Finding the share of Zn replaced by Mg at which ZnO (wurtzite) reaches a set density

For ZnO (wurtzite), find the share of Zn replaced by Mg at which the density comes to 5.6 g/cm³ within 0.1 g/cm³. Each run is a calculation with optB88-vdW in SIESTA 5.4.2. Runs can be done only at 0, 16.7, 50, 83.3 and 100 %.

A first calculation at 50 % yields 4.1 g/cm³.

Too low so far. A second run at 0 %, needed to see the direction, gives 5.6 g/cm³. Since this lies within the tolerance of the target value, no further runs are needed.